Transverse strain of Al4SbAsP2 (Cm) as a function of strain along [010] under uniaxial stress

Goal: find the strain along [010] under uniaxial stress at which Al4SbAsP2 (Cm) has a transverse strain of 0.4 %, within 0.1 %. We use PET-OMAD-S calculations in UPET 0.3.1. Values are available at -3, -1.5, +1.5 and +3 %. Other settings have no entries.

The search begins at +1.5 %, with a result of -0.4 %. Because a crystal that is stretched in one direction usually shrinks across it, a value that is too low calls for a move to -3 %. The run with -3 % gives 0.8 %. Drawing a straight line through the last two results puts the target near -1.5 %. The closest setting we can use is -1.5 %. The result is 0.4 %. This is close enough to 0.4 %. The search is complete.